Adjusting biaxial strain in the (001) plane to reach a set strain normal to the plane in TiSnPb2O6 (Pmm2)

This search looked for the biaxial strain in the (001) plane that brought the strain normal to the plane of TiSnPb2O6 (Pmm2) to 3.418 %, with a tolerance of 0.300 %, using SevenNet-0 in SevenNet. Only the settings -1, -0.5, +0.5 and +1 % were available for the runs.

Starting at +1 %, the calculated value was −1.502 %. The run left the value too low. As a crystal that is stretched in a plane usually gets thinner across it, the setting was moved to +0.5 %, and the result was −0.826 %. Since the last step had not gone far enough, the next run went on to −0.5 %. It gave 1.166 %. The last step had gone the right way but not far enough, so the next run was made at −1 %, further on. It gave 3.593 %. The tolerance was met at this point, and the search ended.